# Screening crystals of space group Pmm2 for a target longitudinal speed of sound

Among 14 crystals of space group Pmm2, we seek one whose longitudinal speed of sound equals 3.098 km/s within 0.200 km/s, evaluating the candidates one after another with MACE-MPA-0 in MACE.

The mean atomic mass is already known for every candidate and is listed in the table below.

```
candidate    mean atomic mass (u)
Ag12Sn3Sb                  110.77
Al3BAs2P2                   37.94
In4SbAsN2                   85.50
PdPtS2                      91.41
ScInN2                      46.95
Ti4TeO7                     35.92
HfAg5Sn2                   119.41
Zr2Pt2SiGe3                102.32
Mo2AsN                      70.21
Si2Ge3Sn2C                  65.44
Al4As3P                     45.46
AgPt2IrMo4                 134.26
FeCo2Ni                     58.10
HfTiNb2N4                   58.52
```

For crystals of space group Pmm2, earlier results indicate that the longitudinal speed of sound is mostly lower where the mean atomic mass is higher, and the search made use of this. The first calculation, for HfTiNb2N4, yields 7.572 km/s. The value exceeds the target, so the next candidate has a higher mean atomic mass. This is HfAg5Sn2, with 119.41 u, and it gives 3.164 km/s. Since this result lies within the tolerance, the crystal is the one sought, and no further candidates were needed.